Of 9 crystals of three elements, we looked for one with a minimum direct gap of 7.436 eV to within 0.200 eV, calculating the minimum direct gap with PBE0 in VASP 6.6.1 for one candidate at a time. The geometries used here came from an earlier relaxation with PBE.

The known mean atomic mass of all candidates is given below.

| candidate | structure | mean atomic mass (u) |
|---|---|---|
| GaInP2 | P-4m2 | 61.6 |
| Zn4CdS5 | R3m | 53.4 |
| Pb2TeS | P-4m2 | 143.5 |
| ZrTi2O6 | C222 | 31.4 |
| Al2SbAs | P3m1 | 62.7 |
| TaNbO5 | Pm | 50.6 |
| Al2SbAs | R3m | 62.7 |
| Ba3SbN | Pm-3m | 109.6 |
| HfSi3O8 | P-4 | 32.6 |

Earlier results for crystals of three elements showed that those with a higher mean atomic mass mostly had a smaller minimum direct gap, and this guided the choice.

1. First, Al2SbAs (P3m1) was calculated and gave 1.600 eV.
2. Too low: the next choice was HfSi3O8, whose mean atomic mass was lower at 32.6 u. The result was 7.332 eV.

It met the target of 7.436 eV, so no further crystals were examined.